Density of SiGe2Sn (Pm) as a function of biaxial strain in the (100) plane

At what biaxial strain in the (100) plane does the density of SiGe2Sn (Pm) come to 4.774 g/cm³, to within 0.008 g/cm³? I looked for it with GFN1-xTB, run in tblite. At the moment the only settings I can compute are -1.5, -0.75, 0, +0.75 and +1.5 %.

The first run, at +0.75 %, gives 4.738 g/cm³. Right now the value is too low. Since stretching a crystal usually lowers its density, I moved to -0.75 %. The value there is 4.817 g/cm³. A straight line through the last two runs reaches the target at about +0.07 %. The nearest available setting is 0 %, which gives 4.779 g/cm³. This one is within the tolerance. The search is finished.